Which of 10 crystals of space group Fd-3m comes to a band gap of 1.3 eV, within 0.2 eV, is found by calculating the candidates one after another with LAK in VASP 6.6.1. Before these calculations, each structure was relaxed with another method, r2SCAN.

We already know the mean atomic mass of all candidates. The table lists it.

| candidate | mean atomic mass (u) |
|---|---|
| Ni3S4 | 43 |
| La2Zr2O7 | 52 |
| LiIn | 61 |
| AuPd | 152 |
| Y2Zr2O7 | 43 |
| Nb2CN | 53 |
| Li2BrCl | 32 |
| Zr3N4 | 47 |
| Sn3N4 | 59 |
| SiO2 | 20 |

The choice of candidates is guided by what earlier results show for crystals of space group Fd-3m: a higher mean atomic mass usually comes with a smaller band gap.

For SiO2, tried first, the band gap is 5.6 eV.

Too high, so we move to a higher mean atomic mass. The choice is LiIn, whose mean atomic mass is 61 u, and its result is 0.0 eV.

A straight line through the last two results puts the target at a mean atomic mass of about 51 u. Of the candidates left, La2Zr2O7 comes nearest (52 u), and it gives 4.7 eV.

Following a straight line through the latest pair of results gives a mean atomic mass of about 59 u. At 59 u, Sn3N4 is the closest candidate left, and it gives 1.3 eV.

The value now falls within the accepted range around the target, so this is the crystal the search was after.